**Which of the sheets that contain tungsten has the required ionisation energy?**

We are given 11 sheets that contain tungsten and wish to find one whose ionisation energy lies within 0.060 eV of 4.229 eV. The ionisation energy is computed for a single candidate at a time, with HSE06@PBE in GPAW 26.7.0. All geometries were taken from earlier relaxations with PBE+D3(BJ).

The following table lists the band gap of the candidates, as found in earlier calculations.

| candidate | form | band gap (eV) |
|---|---|---|
| WMoTe4 | single layer | 1.6 |
| Au2WS4 | 2 layers | 1.5 |
| WMo2Se4S2 | single layer | 2.2 |
| WS2 | 3 layers | 1.6 |
| WMoO4 | 2 layers | 1.8 |
| WMo3S8 | single layer | 2.4 |
| WMo2Se2S4 | single layer | 2.3 |
| WMoSe4 | 5 layers | 1.3 |
| W2TeSe3 | 2 layers | 1.5 |
| WSe2 | parallel, Se over Se | 2.0 |
| WTeSe | 4 layers | 1.0 |

For sheets that contain tungsten, earlier results indicate that the ionisation energy is mostly higher where the band gap is larger. We let this steer the search.

Take WS2 first. Its calculated ionisation energy is 5.327 eV. Too high, so a smaller band gap is wanted. We take WTeSe (1.0 eV), which yields 4.243 eV. With this result we have found the crystal sought, and the search ends.